At which pressure does the change in volume per atom of AlNi (CsCl type) come to -5.09 %, within 0.30 %? We answer this with r2SCAN runs in the unnamed plane-wave code. The setup allows runs at 3, 6, 9 and 12 GPa and at no other settings.

Starting point 12 GPa. Result: -5.81 %.

The first run sits at an end of the available settings and comes out too low. That leaves settings on one side only. Next is 9 GPa, which gives -4.52 %.

No setting meets the target. The neighbouring settings 9 GPa and 12 GPa bracket -5.09 %, yet both miss the tolerance. 9 GPa comes closest at -4.52 %, and linear interpolation puts the target near 10.3 GPa.